A wanted ionisation energy among sheets that contain antimony

We look for an ionisation energy of 5.28 eV, within 0.03 eV, among 9 sheets that contain antimony. Each candidate is calculated in turn with r2SCAN+D4 in VASP 6.6.1.

For each candidate, the mean nearest-neighbour distance is already available from earlier work. The table lists them.

| candidate | form | mean nearest-neighbour distance (Å) |
|---|---|---|
| Sb2AsPSe8 | single layer | 2.316 |
| Sb2Se3 | 3 layers | 2.829 |
| BiSbTe3 | 2 layers | 3.059 |
| Sb2Te2Se | 2 layers | 2.984 |
| Sb2S3 | 2 layers | 2.703 |
| Sb2Te3 | single layer | 3.029 |
| Sb2AsPS8 | single layer | 2.156 |
| Bi2Sb2Te3Se3 | 2 layers | 2.896 |
| Sb2TeSe2 | single layer | 2.872 |

Among sheets that contain antimony, a larger mean nearest-neighbour distance has mostly gone with a lower ionisation energy in earlier results. The search uses this to pick candidates. For Bi2Sb2Te3Se3, the first candidate, the result is 5.21 eV. Below the target. Next is Sb2Se3, with a mean nearest-neighbour distance of 2.829 Å, which is smaller. The calculation gives 5.29 eV. Since this lies within the tolerance, the search ends with this crystal.